**Finding the biaxial strain in the (001) plane at which SnSiO4 (Cmmm) reaches a target band gap**

For SnSiO4 (Cmmm), which biaxial strain in the (001) plane brings the band gap to 2.155 eV, within 0.010 eV? We calculate it with PBEsol, using FLEUR MaX-R8.1. Any run has to use one of -0.5, 0, +0.5 and +1 %. Settings in between are not available.

The first calculation is at 0 %, and it gives 2.075 eV. That is too low. One run does not tell us which way to go, so we try -0.5 % next and get 2.157 eV. This is close enough to 2.155 eV, within the tolerance. The search ends after two runs.